Calculations with PET-MAD-S 1.6 in UPET were run on 10 crystals of space group R-3m, one at a time, to find one whose c-axis lattice thermal conductivity at 300 K reached 2.2 W/(m K) within 0.2 W/(m K). Listed below is the mean atomic mass of each candidate, known in advance.

| candidate | mean atomic mass (u) |
|---|---|
| ScGaN2 | 35.7 |
| Sr2BrN | 67.3 |
| KLaTe2 | 108.3 |
| NaInSe2 | 73.9 |
| ZnSiN2 | 30.4 |
| ZnGeN2 | 41.5 |
| RbTlO2 | 80.5 |
| MgO | 20.2 |
| NaTlO2 | 64.8 |
| KYTe2 | 95.8 |

For crystals of space group R-3m, earlier results showed mean atomic mass and c-axis lattice thermal conductivity at 300 K moving in opposite directions: where the mean atomic mass was higher, the c-axis lattice thermal conductivity at 300 K was mostly lower. The candidates were chosen accordingly. Started with NaTlO2, which gave 4.1 W/(m K). To bring the value down toward the target, a higher mean atomic mass was tried: RbTlO2, at 80.5 u, which gave 3.3 W/(m K). Fitting a straight line to the last two results pointed to a mean atomic mass of about 102.1 u. Next was KLaTe2, with 108.3 u, the nearest available. Result: 1.4 W/(m K). A linear estimate gave a mean atomic mass of about 96.6 u for the target. Among the remaining crystals, KYTe2 (95.8 u) came nearest. It gave 2.2 W/(m K). Its result lay within the tolerance, so this was the crystal looked for. The search ended after four runs.